Finding the share of N replaced by C that gives TiN (rock salt) its target density

We want the share of N replaced by C at which the density of TiN (rock salt) comes to 5.320 g/cm³, give or take 0.030 g/cm³. Calculations with GFN1-xTB in tblite should tell us. For this study, runs are limited to 0, 25, 50, 75 and 100 %, with nothing in between.

The first run, at 75 %, gives 5.191 g/cm³. That is too low, and one run does not show which way to move, so the second run goes at 25 %. It gives 5.446 g/cm³. From the last two runs, a linear estimate lands at about 50 %. The closest setting we can use is 50 %. Result: 5.312 g/cm³. That result is within the tolerance, which wraps up the search after three runs.